## Volume per atom of In8Te2Se3S3 (P3m1) as a function of strain along [1-100] under uniaxial stress

Goal: find the strain along [1-100] under uniaxial stress at which the volume per atom of In8Te2Se3S3 (P3m1) equals 29.51 Å³ to within 0.02 Å³. Method: PET-MAD-S 1.6+D3(BJ) calculations in UPET 0.3.1. Runs can be done at -1.6, -0.8, 0, +0.8 and +1.6 %, and at no other setting.

Run 1 is at 0 % and gives 29.64 Å³. At this point the result is too high. It is known that stretching a crystal usually gives it more volume. Applying this, the next setting is -1.6 %, and the run gives 29.41 Å³. A linear estimate from the last two runs puts the target near -0.90 %. We use the closest available setting, -0.8 %. It gives 29.52 Å³. No further runs are needed, because this value is within the tolerance. In total, the search took three runs.